Question: which of 12 crystals that contain zinc reaches a band gap of 1.63 eV, within 0.06 eV? I answer it one calculation at a time, with PBE in GPAW 26.7.0. Earlier calculations give the formation energy of each candidate:

\begin{tabular}{lr}
\hline
candidate & formation energy (eV/atom) \\
\hline
ZnAl2Se4 (Ama2) & -0.813 \\
ZnSnN2 (P3m1) & 0.166 \\
MgZn3TeSe2S (Pm) & -0.742 \\
MgZn5Sn2Te8 (P3m1) & -0.383 \\
Ti2ZnPt (P4mm) & -0.531 \\
MnZnSeS (Cm) & -0.635 \\
Mg3ZnCd2Se3S3 (Cm) & -0.988 \\
MgZnSe2 (R3m) & -0.969 \\
MgZnTe2 (R3m) & -0.655 \\
ZnIr2Si2 (P-3m1) & -0.408 \\
Mn2ZnS4 (spinel) & -0.607 \\
ZnPt3 (Cu3Au type) & -0.315 \\
\hline
\end{tabular}

Previous results for crystals that contain zinc link formation energy and band gap. Those with a higher formation energy mostly have a smaller band gap, and I choose on that basis.

MgZnTe2 comes first. It gives 1.28 eV.

Too low a result was obtained, and the next candidate, ZnAl2Se4, was picked for its lower formation energy of −0.813 eV/atom. Its result is 1.61 eV.

That is the crystal sought. I needed two runs to find it.